Among 9 crystals of space group Immm, a quasiparticle mass enhancement of 1.088 (tolerance 0.050) is sought. Each candidate is calculated in turn with PBEsol+DMFT using w2dynamics 1.1.5 on the bands of Quantum ESPRESSO 7.5. Before these calculations, all structures were relaxed with PBEsol. The calculations assume a paramagnet at 600 K. From earlier calculations, the maximum lasting d-shell moment values are as follows.

| candidate | max. lasting moment of a d shell (μB) |
|---|---|
| Cr3P4 | 0.381 |
| Al2Ni | 0.011 |
| VCu2 | 0.568 |
| Co3P4 | 0.157 |
| VPt2 | 0.288 |
| VCo2 | 0.350 |
| Mn3B4 | 1.191 |
| Co4Ni | 0.798 |
| Mn5CoSi6 | 1.184 |

The choice follows a trend seen in earlier results for crystals of space group Immm: where the maximum lasting d-shell moment is larger, the quasiparticle mass enhancement is mostly larger.

1. Run 1 is Co4Ni. Its quasiparticle mass enhancement is 2.169.
2. Since the value is above the target, a candidate with a smaller maximum lasting d-shell moment follows: Co3P4, at 0.157 μB. Result: 1.285.
3. A linear estimate from the last two results gives a maximum lasting d-shell moment of about 0.014 μB. The closest remaining candidate is Al2Ni (0.011 μB), which yields 1.099.

This is the crystal that was looked for, after three runs.